The goal is an elastic constant C44 of 45.28 GPa, within 0.80 GPa, among 13 crystals that contain indium. Each candidate is calculated in turn, using PBE+D3 in CP2K. From earlier calculations, the formation energy of every candidate is already known:

| candidate | structure | formation energy (eV/atom) |
|---|---|---|
| AlIn3SbAs3 | P3m1 | -0.21 |
| In2SeS | R3m | -0.59 |
| Ga3In2As4P | R3m | -0.31 |
| Sr2Zn4InTl | R-3m | -0.19 |
| AlInAsP | P3m1 | -0.36 |
| AlIn2AsP2 | P3m1 | -0.34 |
| In2SbP | P-4m2 | -0.15 |
| In2BP3 | I-4m2 | 0.02 |
| LiIn2AgSe4 | I-4 | -0.68 |
| LiIn2AgTe4 | I-4 | -0.55 |
| GaInS3 | R3c | -0.66 |
| In2SeS | P-3m1 | -0.59 |
| In2SeS | P-6m2 | -0.59 |

Earlier results for crystals that contain indium show that those with a higher formation energy mostly have a higher elastic constant C44. This guides the choice of candidates.

For AlInAsP, the first candidate, the result is 27.28 GPa. The value lies below the target. Next is In2BP3, whose formation energy of 0.02 eV/atom is higher, and it gives 44.90 GPa. That matches the target of 45.28 GPa, and the search among crystals stops here.